### Searching crystals of two elements for a target density

Among 10 crystals of two elements, we are looking for a density of 6.190 g/cm³, within 0.300 g/cm³, calculating one candidate after another with PBE in VASP.

Each candidate's mean atomic mass is known in advance, and the list is below.

| candidate | mean atomic mass (u) |
|---|---|
| CO2 (P6_322) | 14.67 |
| ZnPb3 (P6_3/mmc) | 171.74 |
| Al3Ni (Pnma) | 34.91 |
| NiRu (P4/nmm) | 79.88 |
| ZnTe (P6_3mc) | 96.49 |
| TaO2 (I4_1/a) | 70.98 |
| Ta3Sb2 (R-3m) | 157.27 |
| Ga3Ge (Cu3Au type) | 70.45 |
| Al2Cu3 (C2/m) | 48.92 |
| Mg3N (P6_322) | 21.73 |

Earlier results for crystals of two elements show that those with a higher mean atomic mass mostly have a higher density. We use this to guide the choice. The search opens with Mg3N. Its density is 2.204 g/cm³. The result is below the target, so the next pick has a higher mean atomic mass. That is NiRu, with 79.88 u, and it gives 10.664 g/cm³. A straight line through the last two results puts the target at a mean atomic mass of about 49.13 u. Of the candidates left, Al2Cu3 comes closest, with 48.92 u, and it gives 6.213 g/cm³. So this is the crystal we were looking for, and the search ends after three runs.